### Search over strain along [110] under uniaxial stress for a target volume per atom of MgSnTeSe (P4/mmm)

At which strain along [110] under uniaxial stress does the volume per atom of MgSnTeSe (P4/mmm) come to 27.527 Å³, within 0.030 Å³? I used PBE calculations in VASP 6.6.1 to find out. Calculations are possible at -1.5, -0.75, 0, +0.75 and +1.5 % only, and at no other setting.

My first run was at 0 %, and the result is 27.381 Å³. So far the value is too low. Since stretching a crystal usually gives it more volume, I moved to +0.75 %, which gives 27.522 Å³. With this result the search is finished, after two runs in total.